At which biaxial strain in the (001) plane does the density of GaCuI4 (I-4) reach 4.958 g/cm³? We allow a tolerance of 0.006 g/cm³ and find the answer with PBEsol calculations in GPAW. We cannot choose any setting we like here. The only ones we can run are 0, +0.75, +1.5 and +2.25 %.

The search starts at +1.5 %, where the result is 4.876 g/cm³. The value so far is too low. We know that stretching a crystal usually lowers its density, so the next setting should lie on the side this points to. We try +0.75 %, which gives 4.917 g/cm³. The last two runs define a straight line, and that line reaches the target near 0.00 %. The closest setting on offer is 0 %. It gives 4.958 g/cm³. That result lies within the tolerance, and we can stop here. The search took three runs.